Which of 15 crystals that contain phosphorus has a volume per atom of 28.79 Å³, within 0.70 Å³? We calculate the volume per atom with rVV10 in the unnamed code, one candidate at a time.

Here are the candidates with their mean atomic mass, which is known in advance.

| candidate | structure | mean atomic mass (u) |
|---|---|---|
| AlBP2 | P-4m2 | 24.9 |
| BP | Fmm2 | 20.9 |
| InB2PN2 | Cm | 32.6 |
| VMnP2S6 | C2 | 36.0 |
| AuBiPCl | R3m | 118.1 |
| AlGa2BP4 | Pmm2 | 37.6 |
| B2PN | Amm2 | 16.7 |
| ZnSb2P2I2 | R3m | 89.2 |
| ScB3P4 | Amm2 | 25.2 |
| BP | zinc blende | 20.9 |
| MnFePBr | Pmm2 | 55.4 |
| PTeS2 | P1 | 55.7 |
| Al2InP3 | P3m1 | 43.6 |
| SiP | C2/m | 29.5 |
| FePS3 | C2/m | 36.6 |

Among crystals that contain phosphorus, earlier results suggest that the volume per atom is mostly larger when the mean atomic mass is higher. The search makes use of this trend. The first candidate is VMnP2S6, with a volume per atom of 19.97 Å³. Since the result is below the target, we look for a higher mean atomic mass. ZnSb2P2I2, at 89.2 u, gives 30.47 Å³. Since the result is above the target, we look for a lower mean atomic mass. PTeS2, at 55.7 u, gives 29.14 Å³. The search ends here, as this crystal matches what we were looking for.